## Setting the strain normal to the plane of HfSiO4 (I4_1/amd) by adjusting the biaxial strain in the (001) plane

We want the biaxial strain in the (001) plane at which HfSiO4 (I4_1/amd) has a strain normal to the plane of −1.81 %, give or take 0.20 %, and find it with OFR2 in VASP 6.6.1. Any answer must be taken from the settings that can actually be run, which are -3, -1.5, +1.5 and +3 %.

At −3 %, the first value obtained is 2.19 %. The current value is too high. It is known that a crystal that is stretched in a plane usually gets thinner across it, so −1.5 % is the sensible next step. The run at −1.5 % gives 1.01 %. On a straight line through the two most recent points, the target would be met at about +2.1 %. The closest available setting, +1.5 %, gives −0.89 %. Drawing a straight line through the last two results puts the target at roughly +3.0 %. We therefore run at +3 %, the closest setting available, and get −1.67 %. That is within the tolerance, and the search is complete.

All of the runs above are collected in the following table, in the order in which they were made.

| strain (%) | normal strain (%) |
|---|---|
| −3 | 2.19 |
| −1.5 | 1.01 |
| 1.5 | −0.89 |
| 3 | −1.67 |